**Selecting a crystal by Young's modulus among crystals of space group R3m that contain nitrogen**

PET-OMat-S calculations in UPET 0.3.1 are run one candidate at a time to find which of 9 crystals of space group R3m that contain nitrogen has a Young's modulus of 268 GPa, within 7 GPa.

Values of the formation energy from earlier calculations are collected below for all candidates.

| candidate | formation energy (eV/atom) |
|---|---|
| Ga3In4N7 | -0.13 |
| YScAl2N4 | -1.39 |
| ZrTi2Cr2N5 | -1.23 |
| Y3Sc3InN7 | -1.53 |
| AlB4P4N | -0.56 |
| Al4PN3 | -1.01 |
| In2B2SbAsN2 | 0.01 |
| GaB3SbN3 | -0.43 |
| TaWN | -0.43 |

For crystals of space group R3m that contain nitrogen, earlier results indicate that the Young's modulus is mostly lower where the formation energy is higher, which informs the choice of candidate.

For the first candidate, Al4PN3, the result is 199 GPa. Since the result is too low, Y3Sc3InN7 is chosen for its lower formation energy (-1.53 eV/atom). It gives 271 GPa. This is within the tolerance of the target, so this crystal is the one sought.